Calculations with PBE in GPAW, made one candidate at a time, are used to find which of 10 films with (11-20) faces reaches an electron affinity of 4.8 eV, within 0.1 eV. Before any of these values were calculated, the structures were relaxed using PBEsol.

The table that follows sets out the band gap for each candidate, taken from earlier calculations.

```
candidate	crystal structure	film	band gap (eV)
B2PN(11-20)	P3m1	7.2 Å	0.99
BaAg2S2(11-20)	P-3m1	4.3 Å	1.36
In2TlP3(11-20)	P3m1	4.2 Å	1.67
CdS(11-20)	wurtzite	8.2 Å	1.91
Al2InAs3(11-20)	P3m1	6.2 Å	0.37
InAlN2(11-20)	P3m1	9.9 Å	1.06
Ga2In2SbAsP2(11-20)	–	8 Å, Sb at the surface	1.31
GaInAsP(11-20)	R3m	6.1 Å	0.39
GaBSbN(11-20)	P3m1	3.4 Å	1.51
InAs(11-20)	wurtzite	12.9 Å	0.75
```

Looking at earlier results for films with (11-20) faces, a larger band gap generally comes with a smaller electron affinity. This trend, limited to films with (11-20) faces, shapes the search.

1. First up is InAlN2(11-20): its electron affinity comes out at 4.2 eV.
2. Since the value is below the target, a crystal with a smaller band gap comes next. InAs(11-20), whose band gap is 0.75 eV, yields 4.2 eV.
3. Too low, so we turn to a smaller band gap, choosing Al2InAs3(11-20) (0.37 eV), which gives 4.8 eV.

This is the crystal being sought, so the search ends here.